Adjusting share of Al replaced by Ga to reach a chosen density in AlP (zinc blende)

Task: find the share of Al replaced by Ga at which the density of AlP (zinc blende) reached 2.258 g/cm³, within 0.080 g/cm³. Calculations were run with PBE in Quantum ESPRESSO. Only the settings 0, 25, 50, 75 and 100 % were available for runs.

Started at 100 %. Result: 4.003 g/cm³. The first run had used a setting at one end of the range, and its result was too high. Only settings on one side were left, so 75 % came next. It gave 3.578 g/cm³. The change went toward the target but did not reach it. A run further on, at 50 %, gave 3.153 g/cm³.

The last step went the right way but not far enough, so the next run was at 25 %, further on. It gave 2.729 g/cm³. Right direction, too short a step. Continued to 0 %: 2.306 g/cm³. This result was close enough to the target of 2.258 g/cm³, within the tolerance, and the search was finished.